The volume per atom of PdSe (NiAs type) as a function of strain along [0001] under uniaxial stress

We want to find the strain along [0001] under uniaxial stress at which the volume per atom of PdSe (NiAs type) comes to 18.06 Å³, to within 0.01 Å³, and use PBEsol calculations in SIESTA 5.4.2 for this purpose. The calculations can only be run at the following settings: -1, 0, +1 and +2 %.

At 0 %, the starting point, the result is 18.10 Å³.

Our current result is too high. We know from physics that stretching a crystal usually gives it more volume. This points to -1 % as the next setting, and the calculation gives 18.06 Å³.

This agrees with the target within the tolerance, which concludes the search.